At what biaxial strain in the (001) plane does the density of Ga2O3 (C2/m) come to 5.775 g/cm³, within 0.020 g/cm³? This is settled by calculations with VASP 6.6.1 using PBEsol. In practice this question can only be addressed at 0, +1.5, +3 and +4.5 %, since these are the only settings at which runs are possible.

A calculation at 0 % provides the starting value of 5.885 g/cm³. The result so far was too high, and since stretching a crystal usually lowers its density, the next run used +3 %, which gave 5.643 g/cm³.

A straight line through the last two runs reaches the target at about +1.4 %, and the nearest available setting, +1.5 %, gives 5.764 g/cm³. The result is therefore close enough to the target, and the search concluded after three runs.

The following table gathers all of the runs just described, kept in their original sequence.

```
strain (%),density (g/cm³)
0,5.885
3,5.643
1.5,5.764
```